We seek the strain along [110] under uniaxial stress at which GaAs (zinc blende) has a volume per atom of 22.57 Å³ (tolerance 0.03 Å³). The volume per atom is calculated with PBEsol, using Quantum ESPRESSO. Restrict the search to -2.4, -1.2, 0, +1.2 and +2.4 %, since these are the only settings at which runs can be carried out.

At 0 % the result is 22.71 Å³.

The value so far is too high. Since stretching a crystal usually gives it more volume, the next setting to try is −1.2 %, which gives 22.56 Å³.

That lies within the tolerance, and the search is complete after two runs.